**Finding a target minimum direct gap among crystals that contain scandium**

The target is a minimum direct gap of 2.876 eV, with a tolerance of 0.080 eV. The candidates are 12 crystals that contain scandium. The minimum direct gap comes from rVV10 calculations in Quantum ESPRESSO, one crystal at a time. The geometries used here come from an earlier relaxation with PBEsol.

For all candidates, the mean atomic mass is known in advance. It is listed here.

```
candidate  structure  mean atomic mass (u)
ScAl2InN4      P-42m                  33.7
KSc2CuO4        C2/m                  32.1
ScAl4InN6       P3m1                  29.3
Y2ScInN4         R3m                  49.2
Y4ScInN6       P-6m2                  50.0
Sc6AlInN8      P-42m                  32.7
NaScO2      I4_1/amd                  25.0
ScGaN2          R-3m                  35.7
ScAl2GaN4      P-42m                  28.1
YSc3InN5         R3m                  40.9
YScAl2N4       P-42m                  30.5
ScAl2BN4       P-42m                  20.7
```

Among crystals that contain scandium, those with a higher mean atomic mass mostly have a smaller minimum direct gap. The search uses this as a guide.

The first run is for ScAl2GaN4. Its minimum direct gap is 3.367 eV. The result is above the target. The next candidate should have a higher mean atomic mass. ScAl2InN4, at 33.7 u, gives 2.594 eV. A linear estimate from the last two results gives a mean atomic mass of about 31.7 u. The closest remaining candidate is KSc2CuO4, at 32.1 u. The result is 2.837 eV. The crystal meets the target. No further candidates are needed.